Finding the biaxial strain in its plane that gives Ge4Te2SeS (single layer) a chosen ionisation energy

We want to find the biaxial strain in its plane at which Ge4Te2SeS (single layer) has an ionisation energy of 4.73 eV, with a tolerance of 0.01 eV. To do this, we run vdW-DF-cx calculations in SIESTA at several settings. Keep in mind that a different method, rev-vdW-DF2, was used to relax the crystal structures before these calculations were done. The calculations can only be run at the following settings: 0, +0.8, +1.6 and +3.2 %.

To start, we try +1.6 %, which gives 4.61 eV. That is lower than we want. One run alone does not show which way the setting should change, so a second run follows at +3.2 %, giving 4.73 eV. This result meets the target within the tolerance, so we stopped the search at this point.